# A target minimum direct gap among crystals that contain aluminium

Calculations with PBE in Quantum ESPRESSO are used to find which of 14 crystals that contain aluminium has a minimum direct gap of 1.193 eV. Candidates are taken one by one, and a deviation of up to 0.200 eV is accepted.

Known values of the mean nearest-neighbour distance, from earlier calculations, are listed for each candidate below.

```
candidate   structure  mean nearest-neighbour distance (Å)
AlIn5P6          P3m1                                2.523
MgAl2O4        spinel                                1.944
Y2ScAlN4       I4/mmm                                2.281
AlGaN2O8           C2                                1.456
AlGa3As2P2         Pm                                2.407
YAl2BiO6        P-3m1                                1.963
Al3GaP4         P-43m                                2.383
Al2InN3         P-3m1                                2.114
AlInCu2Se4      P-3m1                                2.371
Sc2AlInN4        Pmmm                                2.169
AlInAg2O4       P-6m2                                2.081
AlGaCu2O4       P-3m1                                1.900
AlGa2B2P5         R3m                                2.148
AlGaCu2Te4        I-4                                2.621
```

For crystals that contain aluminium, earlier results show that the minimum direct gap is mostly smaller where the mean nearest-neighbour distance is larger. This helps in choosing which candidate to try.

The search starts with AlInCu2Se4, which gives 0.637 eV.

That is too low, so the next candidate has a smaller mean nearest-neighbour distance: Y2ScAlN4, with 2.281 Å. It gives 0.481 eV.

The result for Y2ScAlN4 moved away from the target, against the rule of thumb. So the mean nearest-neighbour distance is not all that counts. The search goes on. Since the value is too low, AlGa2B2P5 is chosen next for its smaller mean nearest-neighbour distance, 2.148 Å. It gives 0.743 eV.

Joining the last two results by a straight line suggests a mean nearest-neighbour distance of about 1.920 Å. AlGaCu2O4, at 1.900 Å, is the nearest remaining candidate and gives 1.982 eV.

A straight line through the last two results puts the target at a mean nearest-neighbour distance of about 2.058 Å. Of the remaining candidates, AlInAg2O4 comes nearest, with 2.081 Å, and gives 1.153 eV.

This crystal is the one that was looked for, and the search ends after five runs.